We are looking among 11 films with (110) faces that contain aluminium for one with a work function of 4.06 eV, give or take 0.02 eV. Candidates are calculated one by one with PBE in the unnamed code.

For each candidate, the mean nearest-neighbour distance from earlier calculations is listed below.

| candidate | crystal structure | film | mean nearest-neighbour distance (Å) |
|---|---|---|---|
| Al3Ag(110) | P2/c | 14.3 Å | 2.774 |
| TiAl(110) | – | 8 Å, Al at the surface | 2.780 |
| Al2Cu(110) | antifluorite | 12.3 Å | 2.497 |
| AlCu3(110) | Fm-3m | 8.3 Å | 2.486 |
| Mn4Al6Co5Ni5(110) | – | 10 Å, Mn at the surface | 2.446 |
| TiTaAl8(110) | P2/m | 5.1 Å | 2.611 |
| Mn2AlGa(110) | Pmmm | 13.0 Å | 2.619 |
| AlFeCo2(110) | – | 8 Å, Al at the surface | 2.412 |
| Al5NiPt2Ru2(110) | P4mm | 8.7 Å | 2.528 |
| Al3Ru5Si2(110) | – | 11 Å, Si at the surface | 2.538 |
| MnAlNiSi(110) | F-43m | 8.0 Å | 2.408 |

The choice is guided by earlier results for films with (110) faces that contain aluminium, where a larger mean nearest-neighbour distance usually came with a smaller work function. We start with AlFeCo2(110). Its work function is 4.69 eV. Above target, so on to Al3Ag(110), where the mean nearest-neighbour distance is larger (2.774 Å). It gives 4.21 eV. Since the value is too high, we try TiAl(110), which has a larger mean nearest-neighbour distance of 2.780 Å. Result: 4.05 eV. That matches the target of 4.06 eV, and the search ends with this crystal.